# A crystal with a chosen change in volume per atom among point defects in crystals that contain selenium

The question was which of 11 point defects in crystals that contain selenium comes to a change in volume per atom of -1.8 %, within 0.1 %. I calculated the change in volume per atom one candidate at a time with rVV10 in the unnamed code. The table below lists the distance to the site's neighbours of each candidate, taken from earlier calculations.

\begin{tabular}{lrrr}
\hline
candidate & crystal structure & defect & mean distance to neighbours (Å) \\
\hline
Sc2GeTe2Se2 & R3m & Cl-doped, cell of 28 atoms & 2.685 \\
HgSe & P3\_221 & Mn-doped, cell of 24 atoms & 2.530 \\
HfPtTe2Se2 & P3m1 & Bi-doped, cell of 24 atoms & 2.782 \\
HfSe2 & CdI2 type & S-doped, cell of 27 atoms & 2.570 \\
ZrHfTe2Se2 & P2/m & S-doped, cell of 24 atoms & 2.567 \\
Hf2Te3Se & P3m1 & Bi-doped, cell of 24 atoms & 3.236 \\
Hf3WSe8 & Pmm2 & P-doped, cell of 24 atoms & 2.549 \\
SiSe2 & Ibam & Sb-doped, cell of 48 atoms & 2.680 \\
SnSb2Te2Se2 & R3m & 25\% Pb & 2.895 \\
HfTiSe2S2 & P3m1 & P-doped, cell of 24 atoms & 2.554 \\
CdSnTeSe & R3m & In-doped, cell of 28 atoms & 3.137 \\
\hline
\end{tabular}

Since earlier results for point defects in crystals that contain selenium show that a larger distance to the site's neighbours mostly comes with a larger change in volume per atom, I let this guide the choice.

For Bi-doped Hf2Te3Se, the first one I calculated, the result was -0.4 %.

To bring the value down, the next candidate needed a smaller distance to the site's neighbours, so I took Bi-doped HfPtTe2Se2 (2.782 Å), which gave -0.2 %.

Contrary to the rule of thumb, Bi-doped HfPtTe2Se2 took the value further from the target, which shows that the distance to the site's neighbours does not decide everything. The search went on nonetheless. Since the result was above the target, I moved to Mn-doped HgSe, with a smaller distance to the site's neighbours of 2.530 Å, and got -1.8 %.

That matches -1.8 %, so this crystal is the one the search was after.